Search over 10 crystals that contain tin for a band gap of 0.265 eV within 0.060 eV. Method: PBEsol in CP2K, one candidate per run.

Mean nearest-neighbour distance for each candidate, from earlier calculations:

```
candidate   structure  mean nearest-neighbour distance (Å)
GeSn3O8          Cmmm                               2.0011
NiCuAgSn       Pmn2_1                               2.6317
Ni3SiSn3           Cm                               2.5010
GeSnO4         I4_1md                               1.9314
PtSn           P6/mmm                               2.8289
Ge2SnTe3           Cm                               2.9217
GeSn3O8           R-3                               1.9994
Sr3Ti2SnO9     P4/mmm                               2.1239
NaLaSn2O6       I-42m                               2.1702
Al3Ni4Sn        Im-3m                               2.5584
```

Among crystals that contain tin, a larger mean nearest-neighbour distance has mostly gone with a smaller band gap in earlier results, and the choice follows this. First: GeSn3O8 (R-3), giving 0.361 eV. The result is too high. GeSn3O8 (Cmmm), with the larger mean nearest-neighbour distance of 2.0011 Å, follows and gives 0.213 eV. This crystal is therefore the answer, found after two runs.